### Finding a suitable shear modulus among crystals of space group P3m1 that contain carbon

The aim is to find, among 11 crystals of space group P3m1 that contain carbon, a crystal with a shear modulus of 52 GPa, allowing 8 GPa. Calculations with PBEsol in the unnamed plane-wave code are done for one candidate after another. Earlier calculations give the formation energy of each candidate, as listed in the following table.

| candidate | formation energy (eV/atom) |
|---|---|
| ZrWC | -0.391 |
| WMoGeC | -0.002 |
| V3WSi2C2 | -0.485 |
| Ge7C | 0.340 |
| Nb2WCN2 | -0.895 |
| Ta2NbSiC4 | 0.041 |
| Ta2Nb2CN | -0.788 |
| Ti2Si3C5 | -0.164 |
| Hf2NbCN2 | -1.445 |
| Ta2WCN2 | -0.906 |
| V2WCN2 | -0.892 |

The choice of candidates is guided by earlier results for crystals of space group P3m1 that contain carbon, in which a higher formation energy usually came with a lower shear modulus.

A first calculation on Ti2Si3C5 yields 90 GPa. As the value is too high, the next candidate should have a higher formation energy. For Ta2NbSiC4, with 0.041 eV/atom, the calculation gives 77 GPa. This is too high, so a crystal with a higher formation energy is chosen next: Ge7C, with a formation energy of 0.340 eV/atom. It gives 49 GPa. Since this result falls within the tolerance, this is the crystal that was sought, found after three runs.